This record follows a search for the share of Te replaced by Se that brings the lattice parameter b of NaSbTe2 (R-3m) to 4.31 Å, within 0.01 Å. All runs used LDA in GPAW. Calculations are available only at the following settings: 0, 25, 50, 75 and 100 %.

A first calculation at 50 % yields 4.19 Å.

Too low. Since one point says nothing about the direction, we make a second run at 0 %, which gives 4.31 Å.

That is close enough to the target of 4.31 Å, and the search ends after two runs.